Goal: a c-axis Drude plasma energy of 9.926 eV for Ru (hcp), within 0.010 eV, by choosing the pressure. Method: r2SCAN, run in the unnamed plane-wave code. Runs are available only at 0, 2.5, 5, 7.5 and 10 GPa.

The first run, at 0 GPa, gives 9.677 eV. The first run used an extreme setting. Its value is too low. Only settings on one side remain. The next run uses 5 GPa. It gives 9.804 eV. A linear estimate from the last two runs points to about 9.8 GPa. The closest setting we can use is 10 GPa. The result there is 9.925 eV. The target was 9.926 eV. This result lies within the tolerance, so we stop after three runs.

The runs above are summarized in the table below. They appear in the order in which they were made.

| pressure (GPa) | c-axis Drude plasma energy (eV) |
|---|---|
| 0 | 9.677 |
| 5 | 9.804 |
| 10 | 9.925 |